### Selecting from crystals that contain aluminium by band gap

Calculations with PBEsol in CP2K 2026.2 were run on 11 crystals that contain aluminium, one at a time, to find one whose band gap reached 0.630 eV within 0.100 eV. Geometry: relaxed with PBE prior to the calculations recorded here.

Candidates, with their mean atomic mass already known:

```
candidate,structure,mean atomic mass (u)
Al3Pt2,P-3m1,94.22
Al4NiRhRu2,R-3m,58.96
Al2InSb3,Imm2,89.01
Sc2Ta2Al3GaSi4,C2,59.57
La2ScAlO6,P4/mmm,44.58
AlGa5Sb6,C222,92.18
ScAl2GaN4,P4mm,28.08
Al3GaB2N6,P3m1,21.36
AlGa5P6,C222,46.79
AlGa5In2O12,P1,39.86
Al2NiPtRu,I4mm,81.76
```

The next candidate was chosen using earlier results for crystals that contain aluminium, in which a higher mean atomic mass mostly came with a smaller band gap.

1. Started with La2ScAlO6, which gave 2.678 eV.
2. Too high, so a crystal with a higher mean atomic mass was taken next: Al2InSb3 (mean atomic mass 89.01 u). It gave 0.612 eV.

The value fell within the tolerance, so the search ended with this crystal.